To find the volume per atom at which CuI (zinc blende) has a pressure of 9.5 GPa, within 0.2 GPa, a series of HF calculations was run in VASP. Runs can be performed at 26.188, 26.745, 27.302, 27.859 and 28.417 Å³, and at no settings in between.

At 26.188 Å³, the first calculation gives a value of 12.1 GPa. At this point the result is too high. It is known that a smaller volume means a higher pressure. This points the search toward 27.302 Å³, where the value is 9.4 GPa. This is within the tolerance of the target, so the search ends here.